Finding the strain along [0001] under uniaxial stress at which MgZnO2 (R-3m) reaches a target mean nearest-neighbour distance

The question is which strain along [0001] under uniaxial stress gives MgZnO2 (R-3m) a mean nearest-neighbour distance of 2.0974 Å, with a tolerance of 0.0007 Å. PBEsol+D3 calculations in SIESTA settle it. The available settings are -2, -1, 0, +1 and +2 %. No other setting can be run.

A first run at -1 % yields 2.1005 Å. It is known that stretching a crystal usually moves its atoms apart. Because the current value is too high, the next run used -2 % and obtained 2.0976 Å. This is within the tolerance. The search is complete after two runs.